# The strain along [001] under uniaxial stress at which Sr2ZrO4 (I4/mmm) reaches the wanted minimum direct gap

Our aim was to tune the strain along [001] under uniaxial stress until the minimum direct gap of Sr2ZrO4 (I4/mmm) came within 0.01 eV of 6.14 eV. All runs were done in GPAW with GLLB-SC. Before these calculations, the crystal structures had been relaxed with PBEsol. Our choice was restricted to the settings we could actually run, which were -2.4, -1.6, -0.8 and 0 %.

At 0 %, the result is 6.26 eV. The value from the first run, at the extreme setting, was too high. With only one direction left to go, we moved on to -0.8 %. This run gave 6.20 eV. A linear estimate based on the last two runs gives about -1.60 %. We ran -1.6 %, as close to that as possible, and obtained 6.14 eV. This is close enough to 6.14 eV, and we are done after three runs.